The question was which pressure brings the lattice parameter a of NbMo (Cmmm) to 3.2079 Å, give or take 0.0030 Å. I answered it with MACE-MPA-0 runs in MACE. The calculations can only be done at 0, 4, 8 and 16 GPa, so those are the values to pick from.

The starting point was 16 GPa, which gave 3.1663 Å. We are too low at this point. It is known that pressure usually shortens the lattice parameters. That points to 4 GPa, which gives 3.2070 Å. This lies within the tolerance of the target. The search took two runs.